**Finding the biaxial strain in the (001) plane at which GeSn (zinc blende) attains a chosen in-plane stress**

I sought the biaxial strain in the (001) plane at which the in-plane stress of GeSn (zinc blende) reaches -1.6 GPa within 0.2 GPa, using PET-OMAD-S calculations in UPET 0.3.1. Calculations can be carried out only at the following settings: -3, -1.5, +1.5 and +3 %.

I started the search at -1.5 %, which gave -1.2 GPa. It is known that more stretching needs more tensile stress. As my value so far was too high, I moved to -3 %, where the calculation gave -2.3 GPa. No available setting reached the target. The neighbouring settings -3 % and -1.5 % gave results on either side of -1.6 GPa, but neither fell within the tolerance. The closer of the two was -1.5 %, with -1.2 GPa, and a linear interpolation between them places the target at about -2.0 %.